The search covers 9 crystals that contain silicon, looking for a formation energy of -2.391 eV/atom within 0.080 eV/atom, and each candidate is calculated individually with PBE in CP2K 2026.2.

The candidates and their volumes per atom, as obtained in earlier calculations, are as follows:

| candidate | structure | volume per atom (Å³) |
|---|---|---|
| HfSiO4 | I4_1md | 10.299 |
| Li6WSiO8 | Pm | 11.015 |
| FeCo2Si | Heusler | 11.168 |
| TiMoSi2 | Pmmm | 14.439 |
| ZrTiSi2N4O2 | P1 | 14.722 |
| ZrMoSi2Ge2 | Amm2 | 16.081 |
| YNbSi4 | I4/mmm | 18.877 |
| Co3RuSi8 | C2/m | 13.420 |
| NiPdSi | Amm2 | 13.100 |

Among crystals that contain silicon, earlier results indicate that a larger volume per atom usually goes with a higher formation energy. That trend is used to guide the search.

1. The search begins with NiPdSi, for which the formation energy is -0.524 eV/atom.
2. That is too high, so the next candidate should have a volume per atom that is smaller: HfSiO4, with 10.299 Å³. It gives -2.925 eV/atom.
3. Drawing a straight line through the two most recent results suggests a volume per atom near 10.922 Å³, so the next candidate is Li6WSiO8, with 11.015 Å³, which yields -2.352 eV/atom.

This crystal fits the requirement, so no further candidates need to be checked.